### Search for the biaxial strain in the (100) plane at which Al5InN6 (Cm) reaches a target density

Sought: the biaxial strain in the (100) plane at which Al5InN6 (Cm) has a density of 4.01 g/cm³, within 0.01 g/cm³. Calculated with r2SCAN in VASP 6.6.1. The settings open to calculation are -1.2, 0, +1.2 and +2.4 %, and no others.

A first run at 0 % yields 4.13 g/cm³.
So far the result is too high, and because stretching a crystal usually lowers its density, the search moves to +2.4 %: 4.01 g/cm³.
The result is within the tolerance, and the search stops.